Which of the 13 crystals of space group P31m has a lattice parameter a of 7.3984 Å, give or take 0.0700 Å? I checked one candidate at a time with r2SCAN calculations in GPAW 26.7.0.

Below is the mean atomic mass of each candidate, which was known beforehand.

| candidate | mean atomic mass (u) |
|---|---|
| Al6As3P2N | 38.6 |
| PtBi2 | 204.3 |
| Cd3Te2Se | 111.9 |
| Zn3CdHg2Te3Se3 | 110.8 |
| ZnCd5Te6 | 116.1 |
| AlGa5N6 | 38.3 |
| Al6As3PN2 | 37.1 |
| Zn6P3I2Br | 68.2 |
| Ca6As3Br2Cl | 55.0 |
| Ca6Bi3Br2Cl | 88.6 |
| Ca6Sb3Br2Cl | 66.8 |
| Ca6P3Br2Cl | 44.1 |
| YIn5N6 | 62.3 |

The guide here was a trend from earlier results for crystals of space group P31m, in which a higher mean atomic mass mostly comes with a larger lattice parameter a.

The first candidate was ZnCd5Te6, and its lattice parameter a came out as 7.9026 Å. To bring the value down, I chose Ca6Bi3Br2Cl, with a lower mean atomic mass of 88.6 u, and it gave 8.1911 Å. Contrary to the rule of thumb, Ca6Bi3Br2Cl ended up further from the target, so other things besides the mean atomic mass matter too. Since the result was too high, I moved to a crystal with a lower mean atomic mass, Ca6P3Br2Cl (44.1 u), and got 7.4323 Å. That matches the target of 7.3984 Å, so the search among the crystals ended here after three runs.